Using UPET with PET-OMat-S, we go through 15 mercury-doped crystals that contain antimony, one at a time, to find a substitution energy of 0.576 eV within 0.020 eV.

Earlier work has given us the change in volume per atom for all candidates, shown in the following table.

| candidate | crystal structure | defect | change in volume (%) |
|---|---|---|---|
| Al3Sb2As | P3m1 | Hg-doped, cell of 24 atoms | 1.17 |
| Al3GaSb4 | R3m | Hg-doped, cell of 32 atoms | 1.02 |
| Al2GaSb3 | P3m1 | Hg-doped, cell of 24 atoms | 1.27 |
| GaIn2Sb3 | P3m1 | Hg-doped, cell of 24 atoms | -0.61 |
| InAlSb2 | R3m | Hg-doped, cell of 28 atoms | -0.29 |
| Al3Sb2P | Imm2 | Hg-doped, cell of 30 atoms | 1.35 |
| GaAlSb2 | I-42d | Hg-doped, cell of 40 atoms | 0.69 |
| Al3InSb3As | R3m | Hg-doped, cell of 32 atoms | -0.49 |
| AlBSb2 | R3m | Hg-doped, cell of 28 atoms | 0.21 |
| Al6InSb7 | R3m | Hg-doped, cell of 56 atoms | -0.18 |
| Al2In3Sb3As2 | R3m | Hg-doped, cell of 30 atoms | 0.88 |
| Al5SbAs4 | R3m | Hg-doped, cell of 40 atoms | 0.94 |
| Al2GaInSb4 | Pm | Hg-doped, cell of 32 atoms | 0.79 |
| AlSb | zinc blende | Hg-doped, cell of 54 atoms | 0.66 |
| In4Sb3As | P-43m | Hg-doped, cell of 32 atoms | -0.28 |

We let earlier results for mercury-doped crystals that contain antimony guide the choice. In those, the ones with a larger change in volume per atom mostly have a higher substitution energy. The search begins with Hg-doped Al2In3Sb3As2, which gives 0.618 eV. Too high. We move to Hg-doped Al2GaInSb4, whose change in volume per atom is smaller at 0.79 %, and get 0.657 eV. With Hg-doped Al2GaInSb4, the result went the wrong way, so the change in volume per atom clearly is not the whole story. We keep searching. We need to come down, so we try a smaller change in volume per atom: Hg-doped AlSb at 0.66 %, which gives 0.824 eV. This time the rule of thumb fails: Hg-doped AlSb takes us further from the target, which shows that the change in volume per atom alone does not decide the outcome. We continue. Since the result is above the target, we pick a crystal with a smaller change in volume per atom, namely Hg-doped Al6InSb7 (-0.18 %). It gives 0.587 eV. That is a hit: Hg-doped Al6InSb7 gives 0.587 eV, close enough to 0.576 eV, found after four runs.